I ask at which pressure the lattice parameter a of KAlTeS (Pmm2) reaches 3.8428 Å, within 0.0070 Å, and answer it with r2SCAN calculations in VASP. I can only run calculations at the following settings: 0, 1.5, 3 and 4.5 GPa.

The run at 3 GPa comes first and gives 3.7939 Å. Because pressure usually shortens the lattice parameters, a value that is too low tells me which side to search. I choose 1.5 GPa and obtain 3.8410 Å. With this value inside the tolerance, the search is complete after two runs.